## Finding the share of Si replaced by Al that gives Ni3IrSi4 (Pm) a wanted lattice parameter c

Here we search for the share of Si replaced by Al that gives Ni3IrSi4 (Pm) a lattice parameter c of 5.98 Å, within 0.01 Å, using PBEsol in the unnamed code. The choice is limited to 0, 6.25, 12.5 and 25 %, the only settings at which runs can be made.

A first run at 12.5 % gives 5.83 Å.
That is too low, and one run does not show which way to go, so we try 25 %. It gives 5.98 Å.
This is within the tolerance, so the search stops here.